I looked for the biaxial strain in the (111) plane at which the minimum direct gap of SrTe (rock salt) reaches 3.77 eV, within 0.02 eV, by calculating it with PBE0 in VASP 6.6.1. Prior to these calculations, the crystal structures were relaxed with PBEsol. Only -3.6, -2.4, -1.2 and 0 % can be used as settings.

At 0 %, the first calculation yields 3.91 eV. First run: an extreme setting, and the value is too high. There is nothing further out in that direction, so the search moves the other way. -2.4 % gives 3.73 eV. Since the results at -2.4 % and 0 % bracket the target, the next run was at -1.2 %, between the two. It yields 3.83 eV. I could not find a setting within the tolerance. The target of 3.77 eV falls between the results for the adjacent settings -2.4 % and -1.2 %. The nearest result is that of -2.4 %, 3.73 eV. Linear interpolation between the two gives an estimate of about -1.9 % for the target.